# Target mean nearest-neighbour distance of Zr2AlN (P6_3/mmc): determination of the biaxial strain in the (0001) plane

Calculations with PBEsol in VASP 6.6.1 determine the biaxial strain in the (0001) plane at which the mean nearest-neighbour distance of Zr2AlN (P6_3/mmc) comes to 2.441 Å, within 0.001 Å. Runs can be performed at 0, +0.8, +1.6 and +2.4 % and at no other setting.

At +0.8 %, the first result is 2.435 Å. With the value too low and given that stretching a crystal usually moves its atoms apart, the next run uses +2.4 %. It gives 2.447 Å. A linear estimate from the last two runs puts the target near +1.60 %. The closest setting available is +1.6 %, which gives 2.441 Å. With 2.441 Å at +1.6 %, the target is reached after three runs.